Finding the pressure that gives GePb5C4 (R3m) a chosen lattice parameter a

The question here is which pressure brings the lattice parameter a of GePb5C4 (R3m) to 3.8073 Å, with a tolerance of 0.0020 Å. The runs were done with PBEsol in VASP. We can run the calculations at 0, 0.5, 1, 1.5 and 2 GPa, and at no other settings.

Our first run is at 2 GPa. It yields 3.7922 Å. The current result is too low. We know that pressure usually shortens the lattice parameters, so we move to 1.5 GPa, and the value there is 3.8001 Å.

A straight line through the two latest results hits the target at about 1.04 GPa. The closest setting is 1 GPa, with a result of 3.8080 Å. The result lies within the tolerance, and the search is done after three runs.